Determination of the strain along [001] under uniaxial stress that sets the minimum direct gap of ScInN2 (P-4m2)

This search looks for the strain along [001] under uniaxial stress that gives ScInN2 (P-4m2) a minimum direct gap of 2.715 eV, allowing 0.004 eV. All runs are done in VASP with G0W0@PBEsol. All calculations start from structures relaxed earlier with PBEsol. The available settings are restricted to -1.2, 0, +1.2 and +2.4 %.

The search starts at 0 %, which gives 2.778 eV. The value is too high. With a single run the direction is unknown, so a second run follows at +1.2 %, giving 2.749 eV. Fitting a straight line to the last two results puts the target near +2.6 %. The run is made at +2.4 %, the nearest available setting, and gives 2.715 eV. The result matches 2.715 eV within the tolerance. The search ends here.